# Searching over the thickness of a film with (10-10) faces for a target minimum direct gap in InN (wurtzite)

For InN (wurtzite), which thickness of a film with (10-10) faces gives a minimum direct gap of 0.34 eV, to within 0.03 eV? Calculations with rSCAN, run in VASP, will tell us. Structural relaxation was done beforehand, with PBE. Calculations are possible at 6.2, 9.3, 12.4 and 15.5 Å, but not at any setting in between.

The first calculation is made at 6.2 Å and gives 0.78 eV. At the extreme setting the value is too high. With no setting further out to try, the search has to continue on the opposite side, and 9.3 Å is the next candidate. Its result is 0.48 eV. Not far enough yet, so the next run goes further, to 12.4 Å. The result is 0.35 eV. As this falls within the tolerance, we stop the search, having made three runs in total.